The biaxial strain in the (111) plane is sought at which the maximum zone-centre phonon frequency without LO shift of AlN (zinc blende) reaches 687.6 cm⁻¹, within 3.0 cm⁻¹. This is answered by calculations with PBEsol in VASP 6.6.1. Available settings: -2, -1, 0, +1 and +2 %. No other settings can be run.

The starting point is -1 %. There, 670.0 cm⁻¹ is found.

This is too low. From one run, the direction is not known. So a second run is made at -2 %. It gives 687.4 cm⁻¹. This lies within the tolerance of the target. The search is finished after two runs.